### Which of the films that contain zirconium has the wanted ionisation energy

We look for a crystal among 13 films that contain zirconium whose ionisation energy is 6.3 eV, to within 0.1 eV. Candidates are calculated one by one with HSE06 in VASP 6.6.1. The structures used here are not relaxed with the same method. They were relaxed earlier with PBEsol. Earlier calculations give the band gap for every candidate, as shown in the following table.

```
candidate        crystal structure                     film  band gap (eV)
Zr3S2O4(001)                     –    8 Å, S at the surface          2.454
ZrPtSn2Te8(110)                  –  11 Å, Zr at the surface          0.426
ZrSO(001)                    P2_13                   11.4 Å          2.951
ZrTiO4(001)                   P2/c                   10.2 Å          3.881
ZrPtGe(110)           half-Heusler                    8.7 Å          0.340
ZrGeO4(100)                  I-4m2                    5.7 Å          4.313
ZrSiC2(11-20)                  R3m                    4.9 Å          0.456
ZrGeTe(100)                 P4/nmm                   11.6 Å          0.174
Zr3Se2O4(001)                    –   8 Å, Se at the surface          1.616
ZrHfSe4(100)                 I-4m2                   10.5 Å          1.174
ZrInAgTe3(010)              P2_1/m                    8.2 Å          1.127
ZrTiS4(010)                 P2_1/m                    7.3 Å          1.812
ZrHfO4(100)                   P2_1                   10.1 Å          4.891
```

The choice is guided by what earlier results show for films that contain zirconium: where the band gap is larger, the ionisation energy is mostly higher as well. Starting with ZrTiS4(010), we obtain 6.5 eV. Since the result exceeds the target, the next choice is Zr3Se2O4(001), whose band gap of 1.616 eV is smaller. It yields 6.3 eV. That matches the target of 6.3 eV, so this crystal is the one sought.